## Searching crystals of three elements for a chosen effective electron mass

This example searches 9 crystals of three elements for an effective electron mass of 0.211 mₑ, within 0.020 mₑ. Using VASP with LDA, we calculate the candidates one by one.

Each candidate's band gap has been calculated before, and the values are summarised below.

```json
[
  {"candidate": "SiGe3O8", "structure": "C2", "band gap (eV)": 3.502},
  {"candidate": "Sr3W2O9", "structure": "R-3c", "band gap (eV)": 3.243},
  {"candidate": "Si2GeN4", "structure": "P1", "band gap (eV)": 3.861},
  {"candidate": "Zn5HgTe6", "structure": "P3m1", "band gap (eV)": 0.489},
  {"candidate": "LiCdCl3", "structure": "cubic perovskite", "band gap (eV)": 1.679},
  {"candidate": "NaLi5Cl6", "structure": "C2/m", "band gap (eV)": 6.169},
  {"candidate": "Zn4TeSe3", "structure": "Cm", "band gap (eV)": 0.825},
  {"candidate": "Li5CuCl6", "structure": "C2/m", "band gap (eV)": 2.879},
  {"candidate": "Al2AsP", "structure": "P-4m2", "band gap (eV)": 1.098}
]
```

For crystals of three elements, a larger band gap has mostly gone together with a larger effective electron mass in earlier results. We use this to decide which candidate to try.

First we calculate Zn5HgTe6 and obtain 0.057 mₑ. That is too low, so the next candidate should have a larger band gap: Zn4TeSe3, at 0.825 eV. It gives 0.092 mₑ. Below the target: a larger band gap is needed, and Al2AsP, at 1.098 eV, gives 0.289 mₑ. After three runs, it is worth taking stock. The rule behind the search, together with the values computed so far, places the wanted band gap between 0.825 eV and 1.098 eV. None of the candidates left to try has a value in that interval, so the search stops at this point. Of the crystals computed, Al2AsP came closest, at 0.289 mₑ.